We look for a crystal with a volume per atom of 11.760 Å³ within 0.300 Å³ among 12 crystals that contain oxygen. Each candidate gets its own PBE+D3(BJ) calculation in VASP.

The mean atomic mass is known beforehand for every candidate, as the table shows.

\begin{tabular}{lr}
\hline
candidate & mean atomic mass (u) \\
\hline
ZrSiGe2O8 (Pmm2) & 32.71 \\
ZnSn5O6 (Cm) & 62.91 \\
SiGe3C2O4 (C2) & 33.40 \\
VAlSe2O2 (P-6m2) & 44.64 \\
K2InTlSe2O2 (Pmm2) & 73.42 \\
MgSnO3 (P4mm) & 38.20 \\
Mg2CdSn3O6 (P4mm) & 51.10 \\
Nb2O5 (Pbam) & 37.97 \\
CdSnO2 (Imma) & 65.78 \\
KP2HO6 (R32) & 19.80 \\
SI2O6 (C2/c) & 42.43 \\
ZrSb2H2O6 (P-3m1) & 39.34 \\
\hline
\end{tabular}

Earlier results for crystals that contain oxygen show that those with a higher mean atomic mass mostly have a larger volume per atom. We use this to guide the choice. First we compute ZrSiGe2O8 and find a volume per atom of 10.941 Å³. We need a higher mean atomic mass and take SiGe3C2O4, with 33.40 u. It returns 11.801 Å³. With this the target 11.760 Å³ is reached, and this crystal is our answer. The search uses two runs.